Which of these 13 crystals of space group P-6m2 has a density of 6.725 g/cm³, within 0.200 g/cm³? I calculated the density one candidate at a time with PBE in the unnamed code. Here is the known mean atomic mass for every candidate:

| candidate | mean atomic mass (u) |
|---|---|
| Si2Bi2S | 101.24 |
| Ti3Al | 42.65 |
| Mg3Sn2N2 | 48.34 |
| Rb | 85.47 |
| Te | 127.60 |
| Co2Sn | 78.86 |
| LiSi3N2 | 19.87 |
| NaTaO | 73.31 |
| ZrTi3N4 | 36.36 |
| TiO2 | 26.62 |
| TiMoSe4 | 76.62 |
| Si2Sn5 | 92.82 |
| AlH4 | 6.20 |

The choice leans on earlier results for crystals of space group P-6m2, where a higher mean atomic mass has mostly meant a higher density. Starting with Mg3Sn2N2, the calculated density is 3.175 g/cm³. That's too low, so next is a crystal with a higher mean atomic mass: Si2Sn5, at 92.82 u. It gives 3.739 g/cm³. The result is below the target, so the next candidate should have a higher mean atomic mass. Te has 127.60 u and comes out at 6.615 g/cm³. This result fits, so this crystal is the answer and the search ends.